Goal: a volume per atom of 19.065 Å³ (tolerance 0.007 Å³) for ZnS (zinc blende), by adjusting the strain along [001] under uniaxial stress. Method: PBEsol in Quantum ESPRESSO. The available settings are limited to -3, -2, -1 and 0 %, and I have no runs at any other value.

I began with a run at 0 %, which gave 19.158 Å³. So far the result is too high. It is known that stretching a crystal usually gives it more volume. On that basis I continued with -1 %, which gave 19.115 Å³.

From a straight line through the last two runs I expected the target near -2.2 %. The run at -2 %, the nearest setting, gave 19.066 Å³. The result lies within the tolerance of the target, so no further runs are needed.